The aim is the share of Br replaced by Cl that brings the lattice parameter a of BiBr3 (single layer) to 7.2237 Å within 0.0100 Å. The calculations use LAK in VASP 6.6.1. Calculations are available only at 0, 16.7, 50, 83.3 and 100 %.

Starting at 100 %, we obtain 7.0791 Å.
At the extreme setting the first result was too low, which leaves settings on one side only. The next run, at 83.3 %, gave 7.1587 Å.
We continue in the same direction to 16.7 %, since the previous step did not go far enough. This gives 7.2265 Å.
The result meets the target of 7.2237 Å within the tolerance, ending the search after three runs.
An interpolation between the runs puts the setting for exactly 7.2237 Å at about 19.5 %.